Among 10 crystals that contain phosphorus, one with a minimum direct gap of 1.63 eV to within 0.09 eV is sought. Each candidate in turn is calculated with HSEsol in VASP 6.6.1. All structures used here had first been relaxed with PBE.

For all candidates, the mean atomic mass is known beforehand. It is listed below.

| candidate | structure | mean atomic mass (u) |
|---|---|---|
| AlIn2AsP2 | P3m1 | 66 |
| AlGa2SbP2 | P3m1 | 58 |
| CaGa2P2 | P6_3/mmc | 48 |
| Al2InP3 | P3m1 | 44 |
| Al3InSb2P2 | Cm | 63 |
| GaIn2As2P | P3m1 | 80 |
| Li5ZrP3 | C2/c | 24 |
| B2PN | R3m | 17 |
| AlBP2 | P-4m2 | 25 |
| AlPO4 | C222_1 | 20 |

Previous results for crystals that contain phosphorus show mean atomic mass and minimum direct gap mostly moving in opposite directions, those with a higher mean atomic mass having a smaller minimum direct gap. This guides the selection.

For GaIn2As2P, the first candidate, the calculated minimum direct gap is 0.16 eV. This is too low, so a crystal with a lower mean atomic mass comes next: Al3InSb2P2, with a mean atomic mass of 63 u. It gives 1.64 eV. The result agrees with 1.63 eV within the tolerance, which identifies this crystal as the one sought.